Matching a required band gap among crystals that contain tellurium

The search covers 12 crystals that contain tellurium for a band gap of 0.593 eV ± 0.040 eV. Each candidate is calculated separately with LDA in Elk. The calculations used structures previously relaxed with r2SCAN+D3(BJ).

Mean atomic mass is already known for each candidate:

| candidate | structure | mean atomic mass (u) |
|---|---|---|
| PtSnTe4 | P3m1 | 137.36 |
| SnTe2 | R-3m | 124.64 |
| MgTe | R-3m | 75.95 |
| PdTeSe | P3m1 | 104.33 |
| W3MoTe2Se2S4 | Pm | 99.07 |
| Al2TeSe | P3m1 | 65.13 |
| WMoTe2S2 | Cm | 99.85 |
| WTeS | R3m | 114.50 |
| HfTe2 | CdI2 type | 144.56 |
| WTeSe | P6_3mc | 130.14 |
| MoTeSe | P-3m1 | 100.84 |
| SnTeS | P6_3mc | 92.79 |

Among crystals that contain tellurium, a higher mean atomic mass has mostly gone with a smaller band gap in earlier results. The search uses this to choose candidates. PtSnTe4 is calculated first and gives 0.000 eV. The value is too low. WTeS, whose mean atomic mass is lower at 114.50 u, gives 0.593 eV. The target is met within the tolerance, and this crystal ends the search.